# Share of Te replaced by S and the bulk modulus of ZnTe (zinc blende)

For ZnTe (zinc blende), the aim is a bulk modulus of 66.41 GPa within 1.00 GPa, reached by varying the share of Te replaced by S. The runs use PET-OMAD-S in UPET 0.3.1. Calculations are available only at the settings 0, 25, 50, 75 and 100 %.

A first calculation at 100 % yields 75.73 GPa.

The value from the first run, made at the end of the available range, is too high. The search accordingly moves to the settings that remain on one side, beginning with 75 %, which gives 66.85 GPa. This value lies within the tolerance of the target, so the search stops here.